**ZrTi3N4 (C2/m): density against share of Ti replaced by Hf**

Target: a density of 8.24 g/cm³ for ZrTi3N4 (C2/m), within 0.30 g/cm³. The share of Ti replaced by Hf is varied in PBEsol runs with VASP 6.6.1. Settings are limited to 0, 33.3, 66.7 and 100 %.

First run at 100 %: 12.38 g/cm³. Because the first run already sits at the end of the available range and its result is too high, the search continues on the one remaining side with 66.7 %, which yields 10.42 g/cm³. Drawing a straight line through the last two results puts the target near 30 %. The closest available setting is 33.3 %, which gives 8.35 g/cm³. That is close enough to the target of 8.24 g/cm³, and the search stops after three runs.